A band gap of 2.2 eV, within 0.1 eV, is sought among 12 crystals that contain germanium. For this purpose, the candidates are calculated individually with SIESTA at the PW91 level. The structures used here were obtained from a previous relaxation with r2SCAN. The candidates are listed below together with their mean atomic masses, which are known in advance.

<table>
<tr><th>candidate</th><th>structure</th><th>mean atomic mass (u)</th></tr>
<tr><td>PdPt3Si2Ge2</td><td>Pm</td><td>111.64</td></tr>
<tr><td>WSiGe</td><td>Fdd2</td><td>94.85</td></tr>
<tr><td>La2MgGeO6</td><td>P4/mmm</td><td>47.07</td></tr>
<tr><td>SiGeSn2O8</td><td>P1</td><td>38.84</td></tr>
<tr><td>SiGe3O8</td><td>Pmmm</td><td>31.16</td></tr>
<tr><td>Ca3LaGe8</td><td>P-4m2</td><td>70.02</td></tr>
<tr><td>Pt2SiGe</td><td>Pmc2_1</td><td>122.72</td></tr>
<tr><td>SiGe3O8</td><td>Immm</td><td>31.16</td></tr>
<tr><td>Si5Ge3</td><td>Cm</td><td>44.79</td></tr>
<tr><td>SiGe3</td><td>Cm</td><td>61.49</td></tr>
<tr><td>TiSiGe</td><td>Fdd2</td><td>49.53</td></tr>
<tr><td>GeSnO4</td><td>Pc</td><td>42.56</td></tr>
</table>

Earlier results for crystals that contain germanium show that those with a higher mean atomic mass mostly have a smaller band gap. This was used to guide the choice of candidates. The search is started with TiSiGe, which gives 0.0 eV. With the result below the target, SiGe3O8 (Pmmm) is selected next for its lower mean atomic mass of 31.16 u. This yields 2.1 eV. This is within the tolerance of the target, 2.2 eV, and this crystal is therefore identified as the one sought. The search ended after two runs.